**Which shear strain between [100] and [010] brings GaCuAsBr (I2_12_12_1) to the wanted band gap**

Here is how I looked for the shear strain between [100] and [010] that brings the band gap of GaCuAsBr (I2_12_12_1) to 0.895 eV, within 0.007 eV. All runs used HSE06 in VASP. Before these calculations, I relaxed the structures with PBE. For the setting itself, the options are limited to 0, +1.12, +2.25 and +3.38 %.

Starting at 0 %, the calculation gave 1.032 eV. After the first result came back too high at an end of the range, the search could only go one way. +1.12 % was next in line and returned 0.984 eV. From a linear estimate through the last two runs, the target should be at about +3.2 %. At +3.38 %, the nearest available setting, the result was 0.900 eV. This lands close enough to the target of 0.895 eV, and the search ended after three runs.